Tuning the net spin moment per atom of FeCo (Cmmm) by thickness of a film with (010) faces

Target: a net spin moment per atom of 2.18 μB for FeCo (Cmmm), to within 0.01 μB. Variable: thickness of a film with (010) faces. Calculations: PBEsol, VASP. Calculations are available only at 4, 8, 12 and 15.9 Å.

Run 1: 12 Å, result 2.20 μB. The value exceeds the target. One run does not show which way to go, so the next is at 4 Å, giving 2.29 μB.

The change went against the target, so the next setting, 15.9 Å, lies on the other side. It gives 2.18 μB. The deviation from the target 2.18 μB is within the tolerance, so the search stops here.